### The ionisation energy of films that contain silicon and the search for a given value

Using PBE+D3(BJ) in GPAW, I calculated the ionisation energy for one candidate at a time, to find which of 10 films that contain silicon reaches 8.131 eV within 0.100 eV. The crystal structures had been relaxed beforehand with PBEsol.

The table below lists the band gap of each candidate, as known from earlier calculations.

```
candidate         crystal structure                    film  band gap (eV)
Si15P2N18(0001)                   –   7 Å, P at the surface          1.508
SiGeO4(001)                  P2_1/c                   7.0 Å          2.877
SiCO4(110)                   C222_1                   4.4 Å          6.592
Si2GeN4(010)                 P2_1/m                   4.4 Å          0.727
Mg2Si(110)             antifluorite                   4.5 Å          0.521
SiO2(110)                    rutile                   5.9 Å          4.226
CdSiP2(11-20)                   R3m                   7.8 Å          0.527
MgSiO3(100)                    C2/m                  20.7 Å          3.370
Si15Sb2N18(0001)                  –  7 Å, Sb at the surface          1.531
SiGe2Pb(11-20)                  R3m                   4.2 Å          0.363
```

To choose the next candidate, I relied on earlier results for films that contain silicon: those with a larger band gap mostly show a higher ionisation energy. For CdSiP2(11-20), the first candidate, the result was 5.145 eV. The result being too low, the next candidate was MgSiO3(100), which has a larger band gap (3.370 eV). It gave 6.526 eV. This value is too low. A larger band gap was called for, so I chose SiCO4(110), at 6.592 eV, which gave 8.246 eV. The result being too high, the next candidate was SiO2(110), which has a smaller band gap (4.226 eV). It gave 8.101 eV. The search can stop here, as this crystal matches the target value, 8.131 eV.